**Minimum direct gap across crystals that contain caesium: search for a target value**

The task was to identify, among 11 crystals that contain caesium, a crystal with a minimum direct gap of 5.489 eV ± 0.400 eV. I calculated candidates one by one using G0W0@PBE in VASP 6.6.1. All structures used here had first been relaxed with PBEsol. Below, each candidate is shown with its mean atomic mass, known in advance.

| candidate | mean atomic mass (u) |
|---|---|
| Cs2AlAgF6 (Fm-3m) | 51.5 |
| Cs2GeCl6 (Fm-3m) | 61.2 |
| Cs2Se3 (Cmc2_1) | 100.5 |
| Cs2Ge2Br3Cl3 (Cm) | 75.7 |
| Cs2GaAgF6 (Fm-3m) | 55.7 |
| CsMgF3 (cubic perovskite) | 42.8 |
| CsInO2 (P6_3/mmc) | 69.9 |
| Cs2Pt3Se2S2 (Fmm2) | 119.2 |
| CsHfTlF6 (P3m1) | 70.0 |
| CsCaF3 (cubic perovskite) | 46.0 |
| CsMgAgSe2 (P-4m2) | 84.6 |

I guide the choice by a trend seen in earlier results for crystals that contain caesium: those with a higher mean atomic mass mostly have a smaller minimum direct gap.

My first calculation was for Cs2Se3. It gave 1.847 eV.

The result is below the target. Next came Cs2Ge2Br3Cl3, with a lower mean atomic mass of 75.7 u, which gave 1.471 eV.

For Cs2Ge2Br3Cl3 the value moved the wrong way, so the mean atomic mass is only a rough guide. The search continued. Since the value falls short of the target, I took Cs2AlAgF6, whose mean atomic mass is lower at 51.5 u. The result was 6.852 eV.

From a straight line through the last two results, the target lies at a mean atomic mass of about 57.6 u. The run for Cs2GaAgF6, the nearest remaining candidate at 55.7 u, gave 5.637 eV.

With this result inside the tolerance, I have found the crystal, after four runs.